One of 8 tin-doped crystals that contain phosphorus is to be found whose change in volume per atom is 1.673 %, to within 0.050 %. SevenNet-l3i5+D3(BJ) calculations in SevenNet treat one candidate at a time. Earlier calculations give the distance to the site's neighbours of each candidate:

```
candidate	crystal structure	defect	mean distance to neighbours (Å)
Al3Ga2InP6	Cm	Sn-doped, cell of 36 atoms	2.508
Ga2AsP	R3m	Sn-doped, cell of 28 atoms	2.580
AlIn2SbP2	P3m1	Sn-doped, cell of 36 atoms	2.558
Al4AsP3	Amm2	Sn-doped, cell of 48 atoms	2.611
Mg2PN3	Cmc2_1	Sn-doped, cell of 72 atoms	2.004
Pd3P2S8	P-3m1	Sn-doped, cell of 26 atoms	2.404
CaP	P-62m	Sn-doped, cell of 36 atoms	2.449
Al5As4P	I-4m2	Sn-doped, cell of 50 atoms	2.626
```

In earlier results for tin-doped crystals that contain phosphorus, distances to the site's neighbours and changes in volume per atom mostly move in opposite directions. A larger distance to the site's neighbours thus suggests a smaller change in volume per atom.

1. The first candidate is Sn-doped Ga2AsP. Its change in volume per atom comes out as 2.047 %.
2. To lower the result, the next crystal has a larger distance to the site's neighbours: Sn-doped Al5As4P, 2.626 Å, giving 1.200 %.
3. Drawing a straight line through the last two results gives a distance to the site's neighbours of about 2.600 Å. The closest remaining crystal is Sn-doped Al4AsP3, at 2.611 Å, with 1.652 %.

The search is over: this is the crystal sought. Total: three runs.